### Screening crystals of space group Pm by minimum direct gap

Among 15 crystals of space group Pm, the aim is to find one with a minimum direct gap of 2.091 eV, within 0.090 eV, by calculating the minimum direct gap with HSE06@PBE in GPAW for one candidate after another. The crystal structures had been relaxed with PBEsol before these calculations.

Listed below is the mean atomic mass of every candidate, which is known in advance.

```
candidate	mean atomic mass (u)
BaCaHf2O6	63.04
Ga2InBP4	48.62
Zr3HfSe8	90.33
Al3InN4	31.47
Al4Ga3InN8	34.00
AlGa5As6	68.76
GeSn5N8	55.59
Al2GaAsN4	31.83
Al3InAs3P	56.44
SiGeSn2O8	38.84
Ga4SeS3	56.76
MgZnSn2O6	42.31
CdGeH2O4	31.38
YGa2BN4	36.90
ZrSi2GeO8	29.00
```

Among crystals of space group Pm, a higher mean atomic mass has mostly gone with a smaller minimum direct gap in earlier results, and this guides the search. To begin with, Al4Ga3InN8 is calculated and yields 3.448 eV. Next, because the value is too high, comes Al3InAs3P, whose mean atomic mass of 56.44 u is higher. Its result is 1.951 eV. A straight line through the last two results puts the target at a mean atomic mass of about 54.34 u. Of those left, GeSn5N8 comes nearest (55.59 u), and it gives 1.426 eV. Contrary to the rule of thumb, GeSn5N8 moved the result away from the target. The mean atomic mass therefore does not decide everything, and the search continues. Next, because the value is too low, comes Ga2InBP4, whose mean atomic mass of 48.62 u is lower. Its result is 1.144 eV. The result for Ga2InBP4 went the wrong way, which shows that the mean atomic mass is not the only thing that counts. The search continues from here. Since the result is too low, the next candidate has a lower mean atomic mass. This is YGa2BN4, at 36.90 u, and it gives 2.952 eV. By a linear estimate from the last two results, the target corresponds to a mean atomic mass of about 42.48 u. The closest remaining candidate, MgZnSn2O6 at 42.31 u, gives 2.067 eV. Since this is within the tolerance of the target value, this crystal is the one that was looked for, found after six runs.